Which thickness of a film with (001) faces gives WMo2Si6 (Immm) the wanted mean nearest-neighbour distance

To find the thickness of a film with (001) faces at which the mean nearest-neighbour distance of WMo2Si6 (Immm) is 2.563 Å, within 0.002 Å, I ran a series of calculations with PBEsol in VASP. The settings open to us are 4.8, 9.6, 14.4 and 19.2 Å, and no other values can be run.

The first run, at 9.6 Å, gave 2.552 Å. Since the result was too low and one point alone gives no direction, I added a run at 14.4 Å, which came out at 2.564 Å. Since this lies within the tolerance, the search was complete after two runs.